r2SCAN+D3(BJ)-ATM+SOC calculations in the unnamed plane-wave code locate the number of layers that gives InS (R-3m) an ionisation energy of 6.19 eV, within 0.02 eV. The setup permits calculations at 1, 2, 3 and 4 layers and at no other settings.

The search begins at 1 layer, which gives 6.61 eV.

The search opens at the extreme end of the range, and the result there is too high. That leaves settings on one side only. We run 3 layers next and obtain 6.20 eV.

This is close enough to 6.19 eV to meet the tolerance, so no further runs follow.